This search aims to identify, among 12 crystals of space group R3m that contain silicon, one whose elastic constant C11 equals 238.03 GPa within 6.00 GPa. The elastic constant C11 of each candidate is computed individually with PET-OMat-S in UPET.

The following table gives, for each candidate, the mean nearest-neighbour distance taken from earlier calculations.

```
candidate,mean nearest-neighbour distance (Å)
HfVSiC,2.250
HfMoSiC,2.300
Al4SiC2,2.135
TaVSiC,2.222
HfTaSiC,2.344
V2NiPdSi2,2.393
ZrWSiN,2.292
Si2Ge2PbC5,1.961
HfNbSiC,2.360
Si4GeSn5,2.576
Ti2Si3C5,1.936
CoNiMoSi3,2.341
```

Earlier results show a trend for crystals of space group R3m that contain silicon: those with a larger mean nearest-neighbour distance mostly have a lower elastic constant C11. Candidates are chosen with this in mind.

1. The search starts with HfMoSiC, for which the calculation gives 249.03 GPa.
2. The result lies above the target. Moving to a larger mean nearest-neighbour distance, the next candidate is CoNiMoSi3 (2.341 Å), which gives 239.61 GPa.

With this result inside the tolerance, the search identifies this crystal as the one sought.